Selecting among tungsten-doped crystals by their change in volume per atom

Using EAM in LAMMPS, we went through 12 tungsten-doped crystals one candidate at a time, looking for one with a change in volume per atom of 1.033 %, within 0.050 %.

For reference, the table below lists the distance to the site's neighbours of each candidate, taken from earlier calculations.

```json
[
  {"candidate": "TiPt3", "crystal structure": "Cu3Au type", "defect": "W-doped, cell of 32 atoms", "mean distance to neighbours (Å)": 2.800},
  {"candidate": "Cu", "crystal structure": "fcc", "defect": "W-doped, cell of 27 atoms", "mean distance to neighbours (Å)": 2.587},
  {"candidate": "TiTaAl6", "crystal structure": "P4/mmm", "defect": "W-doped, +1% biaxial strain in the (001) plane, cell of 32 atoms", "mean distance to neighbours (Å)": 2.882},
  {"candidate": "Ti3Cu", "crystal structure": "Cu3Au type", "defect": "W-doped, cell of 32 atoms", "mean distance to neighbours (Å)": 2.833},
  {"candidate": "Au", "crystal structure": "fcc", "defect": "W-doped, cell of 27 atoms", "mean distance to neighbours (Å)": 2.877},
  {"candidate": "TaAlCo2", "crystal structure": "Heusler", "defect": "W-doped, cell of 32 atoms", "mean distance to neighbours (Å)": 2.609},
  {"candidate": "Mo", "crystal structure": "bcc", "defect": "W-doped, cell of 32 atoms", "mean distance to neighbours (Å)": 2.733},
  {"candidate": "ZrCo2", "crystal structure": "cubic Laves", "defect": "W-doped, cell of 24 atoms", "mean distance to neighbours (Å)": 2.522},
  {"candidate": "FeCo", "crystal structure": "CsCl type", "defect": "W-doped, cell of 32 atoms", "mean distance to neighbours (Å)": 2.512},
  {"candidate": "Pd", "crystal structure": "fcc", "defect": "W-doped, cell of 27 atoms", "mean distance to neighbours (Å)": 2.764},
  {"candidate": "Re", "crystal structure": "hcp", "defect": "W-doped, cell of 36 atoms", "mean distance to neighbours (Å)": 2.769},
  {"candidate": "TiMo3", "crystal structure": "Pm-3n", "defect": "W-doped, cell of 32 atoms", "mean distance to neighbours (Å)": 2.950}
]
```

Earlier work on tungsten-doped crystals shows that their distance to the site's neighbours and change in volume per atom mostly move in opposite directions: a larger distance to the site's neighbours tends to mean a smaller change in volume per atom. This informs our choice.

First in line is W-doped Ti3Cu. Its change in volume per atom is -0.177 %. Since the value is too low, the next candidate should have a smaller distance to the site's neighbours. We chose W-doped TaAlCo2, with 2.609 Å, and found -0.049 %. The result falls short of the target, which points to a smaller distance to the site's neighbours. We therefore take W-doped FeCo (2.512 Å) and obtain 1.258 %. A linear estimate from the two latest results points to a distance to the site's neighbours around 2.529 Å, and W-doped ZrCo2 (2.522 Å) is the nearest candidate still left. It gives 2.769 %. Against expectation, the value for W-doped ZrCo2 moved away from the target, so the distance to the site's neighbours is only part of the picture. We continue nonetheless. To bring the result down, we pick a crystal with a larger distance to the site's neighbours, namely W-doped Cu (2.587 Å), and obtain 1.041 %. The result falls within the tolerance, so this is the crystal the search was after.